The aim is to find, by calculation with HSE06@PBE in GPAW 26.7.0, the pressure for which the band gap of BeO (wurtzite) equals 9.80 eV within 0.03 eV. The structures used here are those obtained from a preceding relaxation with PBEsol. Calculations are available at 0, 3, 6 and 12 GPa and at no other settings.

A first calculation is made at 0 GPa and returns 9.51 eV.

The first run was placed at one end of the range of settings, and its result came out too low. Only settings on one side are left to try, so the search moves to 6 GPa, which gives 9.81 eV. This lies within the tolerance of the target, and the search ends after two runs.